This search looks for the strain along [0001] under uniaxial stress that brings the volume per atom of Ga4In3Sb4As3 (R3m) to 29.879 Å³ within 0.040 Å³, using the unnamed code with PBE. The settings available for a run are -1.5, 0, +1.5 and +3 %, and nothing in between.

At +3 %, the first calculation comes out at 30.446 Å³.
The current result is too high. It is known that stretching a crystal usually gives it more volume, so the search continues with 0 %. This gives 29.896 Å³.
That is close enough to 29.879 Å³, and the search ends after two runs.